Which of 11 crystals of space group Imm2 that contain boron has a formation energy of 0.49 eV/atom, within 0.03 eV/atom? We answer this by calculating candidates one by one with PBEsol in GPAW.

The candidates and their known mean atomic mass are these:

| candidate | mean atomic mass (u) |
|---|---|
| In2WB2 | 87.0 |
| Al2MoB2 | 34.3 |
| InB2Sb2As | 75.8 |
| Ga2MoB2 | 51.4 |
| Ga2BSb2As | 78.1 |
| Al2B3N5 | 15.6 |
| LiCuB2C2 | 19.4 |
| AlInBAs3 | 62.9 |
| Tl2MoB2 | 105.3 |
| AlB2AsP2 | 30.9 |
| In2MoB2 | 69.4 |

The choice is guided by a trend seen in earlier results for crystals of space group Imm2 that contain boron: a higher mean atomic mass mostly comes with a higher formation energy.

The first candidate is Al2B3N5, and its formation energy comes out as -1.11 eV/atom.

The value lies below the target, so the next candidate should have a higher mean atomic mass. We choose Tl2MoB2 (105.3 u) and obtain 0.62 eV/atom.

This is too high, so we turn to a crystal with a lower mean atomic mass: Ga2BSb2As, with 78.1 u. It gives 0.10 eV/atom.

The result is too low. Following the rule of thumb, we pick In2WB2, which has a higher mean atomic mass of 87.0 u, and obtain 0.49 eV/atom.

This is the crystal that was sought, so the search ends here.